Goal: pick, from 9 crystals of three elements, a crystal with a bulk modulus of 323.4 GPa within 10.0 GPa. The bulk modulus comes from PET-OMat-S runs in UPET, one candidate at a time. Earlier calculations supply the volume per atom for every candidate. The table collects these values.

| candidate | volume per atom (Å³) |
|---|---|
| TaNb2N3 (P-6m2) | 11.05 |
| GaIrRe6 (P4/nmm) | 15.06 |
| Cd5Hg2S7 (R3m) | 26.38 |
| Ga3InN4 (P4/mmm) | 10.74 |
| SiGe4Sn (Imm2) | 25.25 |
| ZnRhP2 (R3m) | 19.09 |
| Pt2Bi3P (P2_1) | 23.80 |
| Ta5MoC6 (C2/m) | 11.10 |
| Zr2SiN4 (Imma) | 11.99 |

Among crystals of three elements, those with a larger volume per atom mostly have a lower bulk modulus, according to earlier results. We use this to choose the next candidate. The first calculation, for GaIrRe6, returns a bulk modulus of 269.8 GPa. The value undershoots, so we select Zr2SiN4, whose volume per atom of 11.99 Å³ is smaller. This gives 188.2 GPa. The result for Zr2SiN4 moves away from the target, against the rule of thumb, so volume per atom is not the only factor. The search continues. To raise the value, we pick a crystal with a smaller volume per atom, TaNb2N3 at 11.05 Å³. It gives 326.5 GPa. That value meets the target, which identifies this crystal and ends the search.